The aim of this search is the isotropic strain that brings the volume per atom of AgCl (rock salt) to 21.14 Å³ within 0.10 Å³. All runs use PBE in the unnamed code. I can only run calculations at the following settings: -3, -2.5, -1.5, -1, -0.5, 0, +0.5, +1, +1.5, +2 and +2.5 %.

My first calculation was at 0 %. The result is 22.09 Å³. The value so far was too high. Since a stretched lattice has more volume per atom, I moved to -1.5 %, on the side this points to, and obtained 21.11 Å³. Since this is within the tolerance, no further runs were needed. To reach exactly 21.14 Å³, the interpolated setting would be about -1.454 %.